Crystals of three elements: looking for a chosen minimum direct gap

I look for a minimum direct gap of 6.29 eV, within 0.30 eV, among 11 crystals of three elements. The calculations are done with GLLB-SC in GPAW 26.7.0, one crystal at a time. The crystal structures had been relaxed beforehand with a different method, PBE.

What I have to start with is the mean atomic mass of each candidate, listed below.

```
candidate,structure,mean atomic mass (u)
HfSiO4,I-4m2,45.10
SiSnC2,P-4m2,42.70
Ge2SeS,Pmm2,64.07
Zr2HfO6,I4/mmm,50.77
Li3PS4,I-42m,22.50
Ag2BrCl,R-3m,82.77
MgZnF4,P-42_1m,27.61
GaInP2,P-4m2,61.62
LiAgF2,I-42d,38.20
ScAl7N8,Pm,21.62
Y2Si2O7,C2/m,31.45
```

For crystals of three elements, I know from earlier results that the minimum direct gap mostly falls as the mean atomic mass rises. Where I need a smaller minimum direct gap, I pick a candidate whose mean atomic mass is higher.

Starting with LiAgF2, I get 3.82 eV. Since the value lies below the target, I choose a crystal with a lower mean atomic mass. This is Li3PS4 (22.50 u), which gives 4.92 eV. The result is too low. The next candidate should have a lower mean atomic mass, so I take ScAl7N8, with 21.62 u, and obtain 6.13 eV. That is within the tolerance, so this is the crystal I was looking for.